Search among films with (001) faces for a crystal with a set ionisation energy

The question addressed is which of 14 films with (001) faces has an ionisation energy of 6.6 eV, within 0.1 eV. The ionisation energy is calculated one candidate at a time with PBE in Quantum ESPRESSO.

The following table lists the band gap of the candidates, taken from earlier calculations.

```json
[
  {"candidate": "ScNbO4(001)", "crystal structure": "I4_1/a", "film": "5.3 Å", "band gap (eV)": 3.735},
  {"candidate": "HfSnO4(001)", "crystal structure": "P2_1/m", "film": "13.6 Å", "band gap (eV)": 2.001},
  {"candidate": "ZnAs(001)", "crystal structure": "Pbca", "film": "3.8 Å", "band gap (eV)": 1.043},
  {"candidate": "MgSiO3(001)", "crystal structure": "Pnma", "film": "7.2 Å", "band gap (eV)": 3.281},
  {"candidate": "Ag2CO3(001)", "crystal structure": "P2_1/m", "film": "10.0 Å", "band gap (eV)": 1.099},
  {"candidate": "MgS(001)", "crystal structure": "rock salt", "film": "7.8 Å", "band gap (eV)": 2.750},
  {"candidate": "CaMoO4(001)", "crystal structure": "I4_1/a", "film": "5.8 Å", "band gap (eV)": 3.624},
  {"candidate": "BiAsO4(001)", "crystal structure": "I4_1/a", "film": "5.9 Å", "band gap (eV)": 2.555},
  {"candidate": "HfSiO4(001)", "crystal structure": "I4_1/a", "film": "5.3 Å", "band gap (eV)": 4.381},
  {"candidate": "Ga2Ge2O7(001)", "crystal structure": "C2/c", "film": "4.6 Å", "band gap (eV)": 2.704},
  {"candidate": "LuScO3(001)", "crystal structure": "C2/m", "film": "11.7 Å", "band gap (eV)": 3.963},
  {"candidate": "SiO2(001)", "crystal structure": "P4_12_12", "film": "12.4 Å", "band gap (eV)": 3.729},
  {"candidate": "SrS(001)", "crystal structure": "–", "film": "12 Å, Sr at the surface", "band gap (eV)": 2.563},
  {"candidate": "TlBr(001)", "crystal structure": "rock salt", "film": "6.8 Å", "band gap (eV)": 3.036}
]
```

Earlier results for films with (001) faces show that those with a larger band gap mostly have a higher ionisation energy. This trend is used to guide the choice of candidates.

A first calculation was made for SiO2(001), giving 8.1 eV. That is too high, so the next candidate should have a smaller band gap: BiAsO4(001), with a band gap of 2.555 eV. It gives 7.3 eV. Since the result was too high, HfSnO4(001) was chosen next for its smaller band gap of 2.001 eV. A value of 6.5 eV was obtained. Since this crystal meets the target, it is taken as the result of the search, which required three runs.